The aim is to find the pressure at which the mean nearest-neighbour distance of Si5Ge2C3 (Imm2) equals 2.0009 Å to within 0.0010 Å. I use LDA calculations carried out with the unnamed code. Only the settings 0, 1.5, 3 and 6 GPa could be computed, so the answer has to be chosen from among them.

I begin at 6 GPa, where I find 1.9830 Å. At this point my result was too low. It is known that pressure usually brings the atoms closer together, so the next setting I chose was 3 GPa, and it yielded 1.9949 Å. Following a straight line through the last two runs, the target should lie near 1.5 GPa. The nearest available setting, 1.5 GPa, gives 2.0013 Å. The result agrees with 2.0009 Å within the tolerance, which concluded the search. In total I made three runs.

For completeness, I list every run in the sequence in which it was carried out.

| pressure (GPa) | mean nearest-neighbour distance (Å) |
|---|---|
| 6 | 1.9830 |
| 3 | 1.9949 |
| 1.5 | 2.0013 |